## Search over thickness of a film with (110) faces for a specified net spin moment per atom of AlCoNi (half-Heusler)

For AlCoNi (half-Heusler), the thickness of a film with (110) faces is sought at which the net spin moment per atom equals 0.53 μB to within 0.01 μB. The net spin moment per atom is calculated with PBE using VASP. No settings other than 3.9, 5.8, 7.8 and 9.7 Å could be computed in this series.

The series began at 3.9 Å, with a result of 0.58 μB. Because the first run was made at the extreme setting and its result was too high, the search can proceed in one direction only. The run at 5.8 Å followed and gave 0.53 μB. This result falls within the accepted tolerance around the target of 0.53 μB. No further setting was tested.